One of 8 crystals of space group C222 is wanted with a bulk modulus of 133.8 GPa, within 5.0 GPa. Candidates are calculated one at a time with PET-OMat-S, using UPET. What earlier calculations tell us about the formation energy of the candidates is summarised in this table.

```
candidate    formation energy (eV/atom)
Si8SnC3                          0.3223
ZrTaW2Si8                       -0.3593
Ti2NbMoSi8                      -0.5414
Na4Au3PdPb4                     -0.2606
AgPdSn8                         -0.1106
Al2SbAs                         -0.2957
Zr2CrSi6                        -0.3729
V2Zn5Pt                         -0.0753
```

The choice is guided by a trend seen in earlier results for crystals of space group C222: those with a higher formation energy mostly have a lower bulk modulus.

To start with, Si8SnC3 is calculated and gives 116.6 GPa. Being too low, the result points towards a lower formation energy, so V2Zn5Pt is tried next. Its formation energy is -0.0753 eV/atom, and it yields 118.5 GPa. The result falls short, which calls for a crystal with a lower formation energy. The choice falls on AgPdSn8, at -0.1106 eV/atom, and the calculation gives 45.0 GPa. With AgPdSn8, the value went the wrong way, which shows that the formation energy is not the only thing that matters. Even so, the search carries on. Since the value is below the target, the search moves to a crystal with a lower formation energy, namely Zr2CrSi6 (-0.3729 eV/atom), which gives 130.9 GPa. The result sits close enough to the target to settle the matter, and the search ends with this crystal after four runs.